Which of these 14 crystals of three elements has a maximum atomic spin moment of 4.3 μB, within 0.1 μB? I answered this with PBE calculations in GPAW, one candidate after another.

For reference, here is the volume per atom of every candidate from earlier calculations.

```
candidate         structure  volume per atom (Å³)
NiAs2O6               P-31m                10.171
MnAuSn         half-Heusler                21.537
Mn3AgN                P-4m2                12.486
RbVF3      cubic perovskite                15.119
Li6MnCl8              Fm-3m                18.502
VAsO4                  Cmcm                12.120
FeW3B8                 P3m1                 8.878
Fe2NiCu              P4/mmm                11.731
RbMnBr3            P6_3/mmc                33.077
NaVS2                  R-3m                18.235
MnCuHg2              P4/mmm                17.604
MnGaCo2             Heusler                11.766
MnFePt2               I-4m2                14.321
Nb3VN4                Pm-3m                10.371
```

I rely on a trend seen in earlier results for crystals of three elements: those with a larger volume per atom mostly have a larger maximum atomic spin moment.

1. My first calculation is for MnCuHg2. The result is 3.7 μB.
2. To bring the value up I go to a larger volume per atom: MnAuSn at 21.537 Å³ gives 3.9 μB.
3. The value falls short, so the next candidate is RbMnBr3, with the larger volume per atom of 33.077 Å³. I get 4.3 μB.

This is the crystal I was looking for.